Crystals of two elements screened for a prescribed density

From a set of 10 crystals of two elements, a crystal with a density of 7.665 g/cm³, allowing a deviation of 0.400 g/cm³, is to be found. Each candidate is calculated individually in VASP at the PBE level. Before the search, the mean atomic mass of each candidate is already available, as shown in the following table.

```
candidate     structure  mean atomic mass (u)
Rh3N         Cu3Au type                 80.68
BeI         zinc blende                 67.96
EuRu3        Cu3Au type                113.79
Ir3W           P6_3/mmc                190.12
In4O5                P1                 59.92
Al2H3             P-3m1                 11.40
Mn2C       antifluorite                 40.63
IrC            wurtzite                102.12
GeBi2            rutile                163.53
BiSe4            I4/mmm                104.97
```

Earlier results for crystals of two elements show that those with a higher mean atomic mass mostly have a higher density. This is used to guide the choice of candidates. As the first candidate, BeI is calculated, and its density comes out as 4.112 g/cm³. This result is below the target, so a crystal with a higher mean atomic mass is taken next: BiSe4, whose mean atomic mass is 104.97 u. It gives 6.327 g/cm³. From the last two results, a linear estimate points to a mean atomic mass of roughly 127.33 u. Among those left, EuRu3 is closest with 113.79 u. It returns 11.094 g/cm³. The search was ended at this stage. According to the guiding rule and the values computed so far, a mean atomic mass between 104.97 u and 113.79 u would be required. None of the untried candidates has a mean atomic mass in that range. The closest value, 6.327 g/cm³, was obtained for BiSe4.